This section describes a search among 10 crystals that contain indium for one whose mean nearest-neighbour distance equals 2.30 Å, within 0.03 Å. Each candidate is calculated individually with MACE-MPA-0+D3(BJ) in MACE.

The following table lists the candidates and their known mean atomic mass.

```
candidate,structure,mean atomic mass (u)
InAlSb2,F-43m,96.33
AlInCu2O4,P-3m1,41.61
Ta2InBiSe8,P2,109.79
YScInN3,Imm2,48.45
InB2P3,R3,38.23
AlInO3,R-3c,37.96
ScInN2,Fd-3m,46.95
Zn2Al2GaInO8,Cm,35.52
GaInTeSe,P-6m2,97.78
AlInAs2,P-4m2,72.91
```

Earlier results for crystals that contain indium show that those with a higher mean atomic mass mostly have a larger mean nearest-neighbour distance. This relation is used to guide the choice of candidates. The first candidate is AlInO3, whose mean nearest-neighbour distance comes out as 1.95 Å. The value lies below the target. The search therefore moves to AlInAs2, whose mean atomic mass of 72.91 u is higher, and obtains 2.51 Å. As the result is too high, a candidate with a lower mean atomic mass is taken next. For ScInN2 (46.95 u), the calculation gives 2.26 Å. The straight line through the two latest results reaches the target at a mean atomic mass near 51.10 u. YScInN3, whose mean atomic mass of 48.45 u is the closest among those left, gives 2.29 Å. With this result the search is complete after four runs. The crystal matches 2.30 Å within the tolerance.